**Finding the share of V replaced by Nb that gives V3Sn (Pm-3n) the right density**

The question is which share of V replaced by Nb gives V3Sn (Pm-3n) a density of 7.57 g/cm³, within a tolerance of 0.06 g/cm³. Each step is a calculation with PET-MAD-S 1.6, carried out in UPET 0.3.1. Runs are available at 0, 16.7, 66.7, 83.3 and 100 % and at no other settings.

At 16.7 %, the opening run comes out at 7.78 g/cm³. This result is above the target, and one run alone cannot show which way the setting should move, so the next run is made at 66.7 %, giving 8.43 g/cm³.

A linear estimate from the last two runs points to roughly 1 %, so the next run uses the nearest available setting, 0 %, and yields 7.53 g/cm³. This result is close enough to the target of 7.57 g/cm³, and the search stops.